The aim is to find the biaxial strain in the (0001) plane at which the maximum zone-centre phonon frequency without LO shift of MoP (WC type) reaches 423 cm⁻¹, to within 1 cm⁻¹. This is answered with PBEsol calculations in VASP. Runs may be carried out at -1.2, 0, +1.2 and +2.4 %, and at no other settings.

A first calculation at 0 % returns 411 cm⁻¹. The value is too low. With only one point there is no indication of direction, so a second run follows at +1.2 %, giving 405 cm⁻¹.

The step took the value away from the target, and so −1.2 %, on the other side, is tried next. It gives 423 cm⁻¹. The target is reached to within tolerance, and the search ends.

All runs discussed in this section are collected in the table below, in chronological order.

| strain (%) | max. phonon at Γ, no LO shift (cm⁻¹) |
|---|---|
| 0 | 411 |
| 1.2 | 405 |
| −1.2 | 423 |